### Finding the pressure at which InCuSe2 (I-42d) reaches a target change in volume per atom

Here the task is to tune the pressure until the change in volume per atom of InCuSe2 (I-42d) is -3.635 %, within 0.300 %. The runs are done with SevenNet-l3i5+D3(BJ) in SevenNet. In this exercise, calculations are limited to 1, 2, 3 and 4 GPa.

The calculation at 3 GPa comes out at -4.102 %. Too low so far. Since one run says nothing about the direction, we add a run at 4 GPa. It gives -5.273 %. The result moved away from the target, so we switch sides and calculate at 1 GPa. It gives -1.485 %. With the target bracketed by 1 GPa and 3 GPa, the next setting is 2 GPa. It gives -2.848 %. Between 2 GPa and 3 GPa there is no other setting to try, and the target of -3.635 % falls between their results. Neither result is within the tolerance. We report 3 GPa as the closest, with -4.102 %, and note that a straight line between the two results crosses -3.635 % at about 2.6 GPa.